The density of MgZn3O4 (Cm) versus the biaxial strain in the (100) plane, and where it meets the target

Here the goal is a density of 5.083 g/cm³ for MgZn3O4 (Cm), within 0.010 g/cm³, and the setting to vary is biaxial strain in the (100) plane. All runs use rigid-ion Morse in LAMMPS. Runs were only possible at -4.5, -3, -1.5 and 0 %, so the answer is limited to those points.

I began at 0 % and got 5.030 g/cm³. Given that stretching a crystal usually lowers its density and that the result is too low, −1.5 % is next. That run returned 5.085 g/cm³. With that, the target is met within tolerance and no further runs are needed.